### Target electron affinity in films with (010) faces: candidate search

Among 9 films with (010) faces, one with an electron affinity of 3.602 eV ± 0.100 eV is sought. Each candidate is calculated in turn, using PBEsol in GPAW. The table below lists the band gap of every candidate, taken from earlier calculations.

```
candidate,crystal structure,film,band gap (eV)
SiGe3Br(010),–,"13 Å, H-capped, Br at the surface",0.158
Pb3SeS2(010),Immm,6.0 Å,1.319
SnPb5Se6(010),C2/m,12.9 Å,0.523
MgZn3O4(010),Cm,6.5 Å,1.800
ZrHf2O6(010),–,"8 Å, Zr at the surface",2.043
SrF2(010),Pnma,7.5 Å,6.179
Sn2PbO3(010),P2_1/m,7.9 Å,0.938
TaAlO4(010),C2/c,10.0 Å,3.153
InCdAgSe3(010),Cm,6.4 Å,1.090
```

Guide for the choice: in earlier results on films with (010) faces, those with a larger band gap mostly had a smaller electron affinity.

1. Starting with SiGe3Br(010), the calculation gives 5.155 eV.
2. A candidate with a larger band gap should bring the value down. The next one is ZrHf2O6(010), whose band gap is 2.043 eV, and it gives 1.517 eV.
3. Linear estimate: target at band gap ≈ 0.963 eV. The closest remaining candidate, Sn2PbO3(010) at 0.938 eV, gives 3.533 eV.

With a target of 3.602 eV, this crystal meets the criterion, and no further crystals are needed.